The task is to find the biaxial strain in the (001) plane that gives In6AsP5 (C222) a volume per atom of 26.2 Å³ within 0.1 Å³. Each run is an r2SCAN calculation in VASP. Only -2.4, -1.2, 0, +1.2 and +2.4 % are available as settings for the runs.

Starting at +2.4 %, the result is 26.7 Å³.

So far the value is too high. The next setting follows from the fact that stretching a crystal usually gives it more volume, which points to +1.2 %. Its result is 26.5 Å³.

That moved toward the target without reaching it, so the next run is at -1.2 %. It gives 25.9 Å³.

A straight line through the last two runs reaches the target at about 0.0 %. The nearest available setting is 0 %, which gives 26.2 Å³.

That meets the target within the tolerance, and the search ends there.

For reference, this is the full list of runs, in the sequence they were carried out:

```
strain (%)  volume per atom (Å³)
2.4                         26.7
1.2                         26.5
-1.2                        25.9
0                           26.2
```